## Matching the formation energy of In2TeSe (single layer) to a target through the share of Se replaced by S

Question: which share of Se replaced by S gives In2TeSe (single layer) a formation energy of -0.374 eV/atom, to within 0.001 eV/atom? Runs with GPAW 26.7.0 at the PBEsol level settle it. No setting other than 0, 33.3, 66.7 and 100 % can be run.

At 100 %, the starting value is -0.384 eV/atom.

Since the first run was already at an end of the range and came out too low, all remaining settings lie on one side. 33.3 % is next and gives -0.372 eV/atom.

The target lies between the results at 33.3 % and 100 %, so the next run is at 66.7 %. It gives -0.378 eV/atom.

The target of -0.374 eV/atom falls between the results for 33.3 % and 66.7 %, two adjacent settings, and neither result is within tolerance. So no setting fits. The closest is 33.3 % (-0.372 eV/atom), and a straight line between the two meets the target at roughly 44 %.

Every run, listed in the order it was made:

| share replaced (%) | formation energy (eV/atom) |
|---|---|
| 100 | -0.384 |
| 33.3 | -0.372 |
| 66.7 | -0.378 |